For Y3AlO6 (R3), the biaxial strain in the (0001) plane is adjusted until the strain normal to the plane comes to -1.905 %, within 0.200 %. The strain normal to the plane is calculated with CHGNet 0.3.0 in the chgnet package. Runs are available only at -1.6, -0.8, +0.8 and +1.6 %.

The first setting is +0.8 %. It gives -1.008 %. So far the result is too high. Because a crystal that is stretched in a plane usually gets thinner across it, the search moved to +1.6 %. That run gave -1.952 %. This is within the tolerance of the target, so the search stops. Interpolation between the runs puts an exact -1.905 % at about +1.560 %.